We determine, through calculations with PBE in CP2K 2026.2, the strain along [001] under uniaxial stress at which the mean nearest-neighbour distance of MoSiGe (I4mm) equals 2.6444 Å within 0.0010 Å. Runs were possible at -1.5, -0.75, 0, +0.75 and +1.5 % and at no other settings, which limits the question to these points.

The search opens with a run at 0 %, which gives 2.6399 Å.

The value so far was too low. Because stretching a crystal usually moves its atoms apart, the next run used +0.75 %, which gave 2.6450 Å. The value is therefore acceptable, and the search concludes after two runs in total.